Matching a wanted minimum direct gap within crystals that contain fluorine

We have 11 crystals that contain fluorine and want one whose minimum direct gap is 4.58 eV, give or take 0.20 eV. The minimum direct gap is calculated with PBE+D3(BJ) in Quantum ESPRESSO, one candidate at a time. The crystal structures were relaxed beforehand with PBEsol. The table gives the known mean atomic mass of each candidate.

| candidate | structure | mean atomic mass (u) |
|---|---|---|
| Mg2Hg2OF6 | Pmmn | 52.71 |
| CsSrF3 | cubic perovskite | 55.50 |
| K4HF3 | P4/mmm | 26.80 |
| NaLi2F3 | Immm | 15.64 |
| Ba2Na2H3F3 | P-4m2 | 38.07 |
| Ca2Mg2OF6 | Pmmn | 23.52 |
| MgF2 | rutile | 20.77 |
| InF3 | ReO3 type | 42.95 |
| InF3 | R-3c | 42.95 |
| LaH2F | P6/mmm | 39.98 |
| CsHgF3 | cubic perovskite | 78.10 |

We lean on earlier results for crystals that contain fluorine, in which a higher mean atomic mass mostly goes together with a smaller minimum direct gap.

Starting with LaH2F, we get a minimum direct gap of 2.51 eV.

The value is too low, so we went for MgF2, which has a lower mean atomic mass of 20.77 u. It gives 7.11 eV.

A linear estimate from the last two results points to a mean atomic mass near 31.34 u. The nearest remaining candidate is K4HF3 (26.80 u), which gives 4.37 eV.

Going by a linear estimate from the last two results, the target lies at a mean atomic mass of about 26.34 u. The best match left is Ca2Mg2OF6 at 23.52 u, giving 4.77 eV.

That matches the target of 4.58 eV, so this crystal is our answer and the search is done.